**Which of the films that contain phosphorus reaches the wanted ionisation energy?**

We search 13 films that contain phosphorus for one with an ionisation energy of 5.878 eV, within 0.040 eV, and calculate each candidate in turn with r2SCAN+rVV10 in VASP 6.6.1. All structures come from a prior relaxation with PBE.

We start from the band gap of each candidate, which earlier calculations provide. These values appear in the table below.

| candidate | crystal structure | film | band gap (eV) |
|---|---|---|---|
| B7As2P5(110) | – | 11 Å, As at the surface | 0.6 |
| GaP(11-20) | – | 8 Å, P at the surface | 2.0 |
| GaBP2(100) | P-4m2 | 15.8 Å | 0.3 |
| In3SbP2(010) | Imm2 | 13.1 Å | 0.6 |
| InP(10-10) | wurtzite | 14.6 Å | 1.2 |
| Ga3SbP2(010) | Imm2 | 18.2 Å | 0.7 |
| Al4InAs2P3(11-20) | R3m | 8.0 Å | 1.6 |
| MgSiP2(010) | Pna2_1 | 12.1 Å | 1.9 |
| BP(110) | – | 11 Å, P at the surface | 0.5 |
| AlP(110) | zinc blende | 15.6 Å | 1.6 |
| Al4SbAsP2(010) | Cm | 10.1 Å | 0.9 |
| AlIn3P4(010) | Cm | 10.3 Å | 1.4 |
| Ga2SbP(11-20) | – | 8 Å, Sb at the surface | 1.5 |

Among films that contain phosphorus, a larger band gap mostly goes with a higher ionisation energy, according to earlier results. This guides which candidate we try.

Our first calculation, for B7As2P5(110), yields 5.503 eV. This is too low, so we move to a crystal with a larger band gap: InP(10-10), with 1.2 eV. It gives 5.399 eV. InP(10-10) moves the result away from the target, which shows the limits of the band gap as a guide. Since the value is too low, we try MgSiP2(010), which has a larger band gap (1.9 eV). It gives 5.876 eV. This is the crystal we look for, and no further candidates are needed.